Objective: a Young's modulus of 164.79 GPa ± 6.00 GPa among 13 crystals that contain indium. Method: MACE-MPA-0 in MACE 0.3.16, one candidate per run. Earlier calculations give the following values of formation energy for the candidates.

```json
[
  {"candidate": "GaInAg2O4 (P2/m)", "formation energy (eV/atom)": -1.25},
  {"candidate": "GaInSe3 (P6_3/mmc)", "formation energy (eV/atom)": -0.41},
  {"candidate": "AlIn3O6 (R-3)", "formation energy (eV/atom)": -2.02},
  {"candidate": "GaIn3SbP3 (Amm2)", "formation energy (eV/atom)": -0.22},
  {"candidate": "YScIn2O6 (R3)", "formation energy (eV/atom)": -2.68},
  {"candidate": "ZnIn4CdO8 (F-43m)", "formation energy (eV/atom)": -1.63},
  {"candidate": "Li2GaInS4 (I-4)", "formation energy (eV/atom)": -1.00},
  {"candidate": "AlGa3InAs4N (Cm)", "formation energy (eV/atom)": -0.28},
  {"candidate": "In3Te2S (P-3m1)", "formation energy (eV/atom)": -0.33},
  {"candidate": "In2Ni3Au (I4mm)", "formation energy (eV/atom)": -0.04},
  {"candidate": "Sc2InN3 (P-3m1)", "formation energy (eV/atom)": -1.19},
  {"candidate": "Mn2In8CuAg (P422)", "formation energy (eV/atom)": 0.05},
  {"candidate": "AlInAs2 (P-4m2)", "formation energy (eV/atom)": -0.35}
]
```

The choice of candidates follows a trend seen earlier for crystals that contain indium. Where the formation energy is higher, the Young's modulus is mostly lower. The first candidate is Mn2In8CuAg. Its Young's modulus comes out as 53.20 GPa. This is too low, so a crystal with a lower formation energy is next: GaInAg2O4, with -1.25 eV/atom. It gives 109.54 GPa. A straight line through the two latest points meets the target near a formation energy of -2.52 eV/atom, so YScIn2O6 (-2.68 eV/atom) is chosen. Result: 162.69 GPa. The value agrees with 164.79 GPa within tolerance, which identifies this crystal as the one being searched for.